Question: which of 11 bromine vacancies in crystals that contain bromine reaches a defect formation energy of 2.78 eV, within 0.09 eV? I compute candidates one by one using PBEsol in VASP. Earlier calculations give the maximum shift of a host atom of each candidate:

<table>
<tr><th>candidate</th><th>crystal structure</th><th>defect</th><th>max. shift of a host atom (Å)</th></tr>
<tr><td>Hg3Te2Br2</td><td>I2_13</td><td>Br vacancy, cell of 27 atoms</td><td>0.461</td></tr>
<tr><td>Cs5Br2Cl3</td><td>Cmmm</td><td>Br vacancy, cell of 29 atoms</td><td>0.019</td></tr>
<tr><td>NaYAsBr</td><td>P4/mmm</td><td>Br vacancy, cell of 31 atoms</td><td>0.130</td></tr>
<tr><td>HfBrN</td><td>–</td><td>Br vacancy, sheet, cell of 23 atoms</td><td>0.117</td></tr>
<tr><td>InBr</td><td>Cmcm</td><td>Br vacancy, cell of 23 atoms</td><td>0.670</td></tr>
<tr><td>CaH12Br2O6</td><td>P321</td><td>Br vacancy, cell of 41 atoms</td><td>0.368</td></tr>
<tr><td>Zn2PBr</td><td>R3m</td><td>Br vacancy, cell of 27 atoms</td><td>1.462</td></tr>
<tr><td>CsKIBr</td><td>Pmm2</td><td>Br vacancy, +1% biaxial strain in the (100) plane, cell of 31 atoms</td><td>0.613</td></tr>
<tr><td>CsBr</td><td>rock salt</td><td>Br vacancy, cell of 31 atoms</td><td>0.024</td></tr>
<tr><td>Cs4LiFeBr8</td><td>P4/mmm</td><td>Br vacancy (next to 1 Li), cell of 27 atoms</td><td>0.624</td></tr>
<tr><td>Cs2ScCoBr6</td><td>P-3m1</td><td>Br vacancy, cell of 29 atoms</td><td>0.398</td></tr>
</table>

For bromine vacancies in crystals that contain bromine, earlier results show maximum shift of a host atom and defect formation energy mostly moving in opposite directions: a larger maximum shift of a host atom usually means a lower defect formation energy. I pick candidates accordingly. Starting with the Br vacancy in Zn2PBr, I obtain 2.63 eV. That is too low, so I turn to a crystal with a smaller maximum shift of a host atom: the Br vacancy in InBr, at 0.670 Å. It gives 2.78 eV. That puts it within the tolerance of the target, so this is the crystal sought, found after two runs.